Which of 11 crystals that contain mercury reaches an elastic constant C13 of 48.3 GPa, within 0.8 GPa, is settled by calculation. With PBE in GPAW 26.7.0, the candidates are treated one at a time.

For each candidate, the volume per atom is already known from previous calculations, and the table below gathers them.

| candidate | volume per atom (Å³) |
|---|---|
| ZnHgS2 (P6_3mc) | 23.4 |
| Hg2SeS (R-3m) | 23.0 |
| MgHgTeSe (R3m) | 32.3 |
| Zn2HgTe2S (P3m1) | 28.4 |
| ZnHgS2 (P3m1) | 23.5 |
| Zn2HgTeSe2 (P3m1) | 27.7 |
| HgTe (P3_121) | 33.5 |
| ZnHgTeS (R3m) | 28.0 |
| HgCdSe2 (P-4m2) | 30.2 |
| CdHgS2 (P-4m2) | 26.5 |
| Cd2HgTe2S (P3m1) | 32.7 |

Earlier results for crystals that contain mercury show that those with a larger volume per atom mostly have a lower elastic constant C13. This guides the choice of the next candidate. The search starts with HgCdSe2. Its elastic constant C13 is 38.6 GPa. The result lies below the target. We therefore turn to a crystal with a smaller volume per atom, namely CdHgS2 (26.5 Å³), and obtain 46.3 GPa. The value falls short, so we pick ZnHgS2 (P3m1), whose volume per atom is smaller at 23.5 Å³. It yields 39.6 GPa. With ZnHgS2 (P3m1) the value moved the wrong way. The volume per atom guides the search, but it does not decide everything, and we carry on. Since the value is too low, the next candidate is Hg2SeS, with a smaller volume per atom of 23.0 Å³. Its result is 48.3 GPa. This crystal is therefore the one we were looking for.